# Search among crystals of space group R-3m that contain boron for a target transverse speed of sound

Among 13 crystals of space group R-3m that contain boron, a crystal is sought whose transverse speed of sound is 4.7 km/s, within 0.1 km/s. Each candidate is calculated in turn with PET-OMAD-S, using UPET.

The mean atomic mass is already known for each candidate and is listed below.

| candidate | mean atomic mass (u) |
|---|---|
| VMo2B6 | 34.2 |
| Ta2VB6 | 53.1 |
| Zr2TiB6 | 32.8 |
| ZnB12C2 | 14.6 |
| MgHf2B6 | 49.6 |
| Y2HfB6 | 46.8 |
| Ti2NbB6 | 28.2 |
| Sr2BIN2 | 56.8 |
| LuY2B6 | 46.4 |
| ScZr2B6 | 32.5 |
| ZrTi2B6 | 28.0 |
| Zr2TaB6 | 47.6 |
| AlB12C2 | 12.0 |

Within crystals of space group R-3m that contain boron, earlier data show that crystals with a higher mean atomic mass mostly have a lower transverse speed of sound. This is used to direct the search.

First, Zr2TaB6 is calculated, giving 5.0 km/s. As the value is above the target, MgHf2B6 is tried next, having a higher mean atomic mass (49.6 u). It yields 4.7 km/s. This crystal fulfils the requirement. No further candidates are examined.